Among 8 crystals of space group Pnma, a crystal with a maximum zone-centre phonon frequency without LO shift of 357.5 cm⁻¹ within 20.0 cm⁻¹ is sought. The maximum zone-centre phonon frequency without LO shift is obtained for one candidate after another from SevenNet-l3i5 calculations in SevenNet.

For each candidate, the mean nearest-neighbour distance is already known from previous calculations and is listed below.

```
candidate  mean nearest-neighbour distance (Å)
In2SnO5                                 2.0448
Li2HIO                                  1.7144
CuAsO                                   1.8974
CoReP                                   2.2341
CoSi                                    2.2904
PtSi                                    2.4649
HfSeO5                                  1.7328
YCrO3                                   2.0657
```

Earlier results for crystals of space group Pnma show that those with a larger mean nearest-neighbour distance mostly have a lower maximum zone-centre phonon frequency without LO shift. This guides the choice of the next candidate.

The search begins with Li2HIO. Its maximum zone-centre phonon frequency without LO shift is calculated as 3546.8 cm⁻¹. The result lies above the target, so PtSi is taken next because of its larger mean nearest-neighbour distance of 2.4649 Å. It gives 362.4 cm⁻¹. This crystal meets the target of 357.5 cm⁻¹ within the tolerance and is the one sought.